### Finding a target band gap among single layers

We search 11 single layers for a band gap of 2.24 eV, within 0.20 eV. Each candidate is calculated in turn with rSCAN in VASP. For each candidate, the mean nearest-neighbour distance is known from earlier work. The table collects these results.

\begin{tabular}{lr}
\hline
candidate & mean nearest-neighbour distance (Å) \\
\hline
ZnCl2 & 2.4596 \\
MoSe2 & 2.5300 \\
BiAs3Te3Se3 & 2.6770 \\
SnS2 & 2.5722 \\
HfS2 & 2.5382 \\
MgBr2 & 2.6144 \\
Al3BN4 & 1.6139 \\
Cd2AsI & 2.6790 \\
PtS2 & 2.3878 \\
SnI2 & 3.2063 \\
BN & 1.4415 \\
\hline
\end{tabular}

The choice follows a trend seen in earlier results for single layers. Those with a larger mean nearest-neighbour distance mostly have a smaller band gap.

1. First comes MgBr2. Its result is 4.30 eV.
2. This is too high. So a crystal with a larger mean nearest-neighbour distance is next: SnI2, with a mean nearest-neighbour distance of 3.2063 Å. It gives 2.30 eV.

This is the crystal that was looked for. The search took two runs.